### Na2Te (antifluorite): finding the strain along [110] under uniaxial stress that gives the wanted volume per atom

At what strain along [110] under uniaxial stress does the volume per atom of Na2Te (antifluorite) reach 33.065 Å³, within 0.030 Å³? We answer this with PBE calculations in CP2K. Only a fixed set of settings can be run: -1.6, -0.8, 0, +0.8 and +1.6 %.

We start at 0 %. The result is 33.364 Å³. With the value too high, we look to what we know: stretching a crystal usually gives it more volume. This points to −1.6 %, which gives 33.077 Å³. This is close enough to the target of 33.065 Å³, and we stop after two runs.